The goal is a surface energy of 0.298 J/m² for GaAgBrN (R3m), within 0.020 J/m². The setting varied is the thickness of a film with (11-20) faces. Calculations use PBEsol in the unnamed code. Only the settings 5, 6.7, 8.3 and 10 Å are available for runs.

At 5 Å, the first run gives 0.640 J/m².
The first run used the setting at one end of the range, and its value is too high. Only settings on one side of it remain. The next run uses 8.3 Å. It gives 0.403 J/m².
More change in the same direction is needed. The next run uses 10 Å. It yields 0.310 J/m².
This meets the tolerance. The workflow ends the search.